Our question: at what biaxial strain in the (001) plane does the volume per atom of MgO (rock salt) reach 9.14 Å³, within 0.02 Å³? We answer it with LAK calculations in VASP. Our choice is limited to -1.6, -0.8, 0, +0.8 and +1.6 %. Any other setting is outside what we can compute.

We start at 0 %. The result is 9.28 Å³. So far the value is too high. Since stretching a crystal usually gives it more volume, the search moves to -0.8 %. That run gives 9.18 Å³. We moved toward the target but stopped short. The next run is at -1.6 %, further on. The result is 9.08 Å³. None of the settings gives a result within the tolerance. The target of 9.14 Å³ is bracketed by the neighbours -1.6 % and -0.8 %. Of these, -0.8 % comes closest, with 9.18 Å³. If we join the two results by a straight line, the target sits at about -1.12 %.

Below, each run appears once, in the order in which it was made.

| strain (%) | volume per atom (Å³) |
|---|---|
| 0 | 9.28 |
| -0.8 | 9.18 |
| -1.6 | 9.08 |